For ScAlO3 (R32), the question is which share of Al replaced by Ga gives a lattice parameter a of 5.129 Å within 0.004 Å. Each run is a PBEsol calculation in VASP. Calculations are available only at 0, 25, 50, 75 and 100 %.

First run: 100 %, giving 5.154 Å.

A value above the target at the end of the range leaves only one direction open. The run with 75 % comes next and gives 5.131 Å.

This is within the tolerance of the target, and the search ends after two runs.